This search looks for the thickness of a film with (10-10) faces that gives CdTe (wurtzite) an electron affinity of 3.82 eV, within 0.03 eV. All runs use HSE06@PBE in GPAW. All geometries were relaxed with PBEsol beforehand. The available settings are 4, 7.9, 11.9 and 15.8 Å, and no others can be run.

We start at 4 Å and get 3.27 eV. With the first run at one end of the range and its value too low, the remaining choices all lie on one side. Running 7.9 Å gives 3.59 eV. The last step went the right way but not far enough, so we go further, to 11.9 Å. It gives 3.71 eV. That moved in the right direction, just not far enough. The next run is at 15.8 Å, with a result of 3.81 eV. The target of 3.82 eV is met within the tolerance, and the search ends here.

Here are all the runs described above, in the order we did them:

\begin{tabular}{lr}
\hline
thickness (Å) & electron affinity (eV) \\
\hline
4 & 3.27 \\
7.9 & 3.59 \\
11.9 & 3.71 \\
15.8 & 3.81 \\
\hline
\end{tabular}